Target: maximum zone-centre phonon frequency without LO shift of 282.93 cm⁻¹ (tolerance 20.00 cm⁻¹). Candidates: 14 crystals of space group R3m. Method: PET-OMat-S+D3(BJ), UPET, one candidate per run. The mean nearest-neighbour distance of each candidate is known from earlier calculations:

| candidate | mean nearest-neighbour distance (Å) |
|---|---|
| K4CdAsP | 2.93 |
| ZnSiN2 | 1.78 |
| Cs4CdAsP | 3.12 |
| BiSbTe3 | 3.06 |
| Rb4CdAsP | 3.03 |
| Ga4InSbAs4 | 2.50 |
| ScSb3Te2Se4 | 2.85 |
| Al2PN | 2.02 |
| LaNbN2Cl2 | 2.33 |
| KLaBrN | 2.77 |
| Ga2AsP | 2.38 |
| BiPTe2Se | 2.86 |
| Y2O3 | 2.21 |
| MgZn2Cd2Te5 | 2.71 |

Earlier results for crystals of space group R3m show that those with a larger mean nearest-neighbour distance mostly have a lower maximum zone-centre phonon frequency without LO shift. This guides the choice of candidates.

Candidate 1: Y2O3, result 575.65 cm⁻¹. Above target. A candidate with a larger mean nearest-neighbour distance is taken: MgZn2Cd2Te5, mean nearest-neighbour distance = 2.71 Å, giving 278.50 cm⁻¹. The crystal sought has been found, after two runs.